This search seeks the shear strain between [110] and [001] for which the band gap of BaHf2PbO6 (P4/mmm) equals 3.39 eV within 0.01 eV. All runs are PBEsol calculations in VASP 6.6.1. Only the settings 0, +2.25, +4.5 and +6.75 % are available for calculation.

At 0 %, the first run yields 3.41 eV. A value that is too high at the end of the range leaves only one direction open. This was the case for the first run. The next run used +2.25 %. The calculation gave 3.39 eV. The target is met within the tolerance. The search ends with this run.